Our question is which of 8 point defects in crystals that contain lead has a change in volume per atom of 0.59 %, allowing a tolerance of 0.10 %. We calculate the change in volume per atom with GFN1-xTB in tblite 0.8.0, one candidate after another.

Earlier calculations have already provided the distance to the site's neighbours for every candidate, as shown in the table below.

| candidate | crystal structure | defect | mean distance to neighbours (Å) |
|---|---|---|---|
| Si4PbC5 | P3m1 | 5% B | 2.022 |
| Si5PbC6 | Cm | Ge-doped, cell of 24 atoms | 2.055 |
| PbSe | I4/mmm | 6.25% Au, +1% biaxial strain in the (001) plane | 3.079 |
| CdPb3Te4 | R-3m | Cu-doped, cell of 32 atoms | 2.897 |
| Si5PbN8 | R-3m | C-doped, cell of 28 atoms | 1.992 |
| Si3PbC4 | P3m1 | Ta-doped, cell of 32 atoms | 2.138 |
| Si5Sn2Pb | Cm | P-doped, cell of 32 atoms | 2.426 |
| CdPb4Se5 | I4/mmm | 12.5% Al | 2.891 |

We can let earlier results guide the search. Among point defects in crystals that contain lead, those with a larger distance to the site's neighbours have mostly shown a smaller change in volume per atom.

1. The first candidate is Ta-doped Si3PbC4, and the calculation gives a change in volume per atom of −1.54 %.
2. To bring the value up toward the target, we pick a crystal with a smaller distance to the site's neighbours, namely C-doped Si5PbN8 with 1.992 Å. It yields 0.99 %.
3. Estimate by straight line: distance to the site's neighbours ≈ 2.015 Å. Next Si4PbC5 with 5% B (2.022 Å): 0.98 %.
4. Since the result is too high, the next candidate should have a larger distance to the site's neighbours. Ge-doped Si5PbC6, at 2.055 Å, gives 0.57 %.

This result, 0.57 % for Ge-doped Si5PbC6, is close enough to 0.59 %, so the search is complete after four runs.